Sought: a crystal among 16 crystals that contain iron whose formation energy is −1.30 eV/atom, within 0.09 eV/atom. The formation energy is obtained with PBE in VASP, for one candidate at a time. Listed below, for each candidate, is the mean nearest-neighbour distance as obtained in earlier calculations.

| candidate | mean nearest-neighbour distance (Å) |
|---|---|
| MnFeCoNi (P2/m) | 2.473 |
| SrFeNO2 (P4/mmm) | 2.055 |
| Li2FeCo3O8 (R3m) | 1.874 |
| FeB (Cmcm) | 1.971 |
| MnFeNiPd (Pmmm) | 2.628 |
| FePCl (Pmn2_1) | 2.230 |
| CaLaFe2O6 (Fm-3m) | 2.070 |
| MnFe2Ni9 (P4/mmm) | 2.494 |
| TaAlFe2 (Heusler) | 2.557 |
| Fe2CoNi (Cmmm) | 2.512 |
| La3Al2FeO9 (P4/mmm) | 2.062 |
| Fe5Co4Pt (P4/mmm) | 2.476 |
| ZnFeC2O6 (R-3) | 1.469 |
| FeNi2Ir (P-3m1) | 2.538 |
| Fe2Co3Ni3 (Pmmm) | 2.486 |
| FeCo2 (CdI2 type) | 2.480 |

Among crystals that contain iron, a larger mean nearest-neighbour distance has mostly been found together with a higher formation energy in earlier results, and the selection was guided accordingly. First, MnFeNiPd is calculated, giving a formation energy of −0.01 eV/atom. The last value lies above the target. Moving to a smaller mean nearest-neighbour distance, FePCl (2.230 Å) is calculated, and −0.36 eV/atom is obtained. Since the value is too high, a candidate with a smaller mean nearest-neighbour distance is chosen. FeB (1.971 Å) gives −0.38 eV/atom. A crystal with a smaller mean nearest-neighbour distance is required, as the last value is too high. ZnFeC2O6, whose mean nearest-neighbour distance is 1.469 Å, yields −1.31 eV/atom. The target of −1.30 eV/atom is matched within the tolerance by this crystal, and the search was closed after four runs.